Searching crystals of space group I-4m2 for a crystal with a wanted shear modulus

Which of 13 crystals of space group I-4m2 has a shear modulus of 88 GPa, within 3 GPa? We calculate the shear modulus one candidate at a time with MACE-MPA-0 in MACE. For each candidate, the volume per atom is already known from earlier calculations:

| candidate | volume per atom (Å³) |
|---|---|
| ErCoAgB2 | 12.52 |
| CaCoNiAs2 | 16.59 |
| ScTaO4 | 13.51 |
| AlGa2As3 | 23.55 |
| Si4Pb | 24.04 |
| Ag3Pd3Sb2 | 18.14 |
| YTaSi2O8 | 11.42 |
| AlGa2Sb3 | 29.81 |
| AlGa2Bi3 | 32.73 |
| ZrHfSi2O8 | 11.18 |
| MgAl2Ga | 17.86 |
| TaAl2Ir | 15.35 |
| HfSiGeSnO8 | 11.42 |

Since earlier results for crystals of space group I-4m2 mostly pair a larger volume per atom with a lower shear modulus, we choose candidates accordingly.

Ag3Pd3Sb2 comes first, and its shear modulus is 21 GPa. The value is too low, and ZrHfSi2O8, having a smaller volume per atom of 11.18 Å³, is therefore examined. It gives 97 GPa. A linear estimate from the last two points suggests a volume per atom near 12.00 Å³. Of those left, ErCoAgB2, at 12.52 Å³, comes closest and yields 27 GPa. The result is below the target. Next is YTaSi2O8, with a smaller volume per atom of 11.42 Å³, giving 86 GPa. The search ends here, since this crystal is the one that matches 88 GPa.